This brief records a search for the biaxial strain in the (0001) plane that brings the band gap of AlGa3O6 (R3) to 4.472 eV, to within 0.030 eV, using HSE06@PBE as implemented in GPAW. The structures used here are those obtained from an earlier relaxation with r2SCAN. Results can be obtained at 0, +1, +2 and +3 %. Intermediate or additional settings are not available.

At 0 %, the initial calculation yields 5.110 eV. An extreme setting was used for the first run, and the resulting value exceeded the target. The remaining settings all lie on one side of it. Of these, +1 % came next and gave 4.917 eV. The straight line through the previous two results meets the target at about +3.3 %. Taking the nearest available setting, +3 %, the value obtained is 4.456 eV. This lies within the tolerance, and the search ends here.